This search looks for the biaxial strain in the (10-10) plane at which the volume per atom of Mg2Pt (P6_222) equals 18.76 Å³, to within 0.05 Å³. All runs are done with PET-OMat-S in UPET. The search is limited to the settings -2, -1, 0, +1 and +2 %, since runs are possible there and nowhere else.

The search starts at 0 %. The result is 19.16 Å³. So far the result is too high. It is known that stretching a crystal usually gives it more volume. This points to -2 % as the next setting, which gives 18.67 Å³. Since the target falls between the values at -2 % and 0 %, the next setting is -1 %. It gives 18.91 Å³. The target of 18.76 Å³ falls between two neighbouring settings, -2 % and -1 %. Neither result is close enough. The closer of the two is -2 %, which gives 18.67 Å³. Drawing a straight line between the results, the target corresponds to about -1.6 %.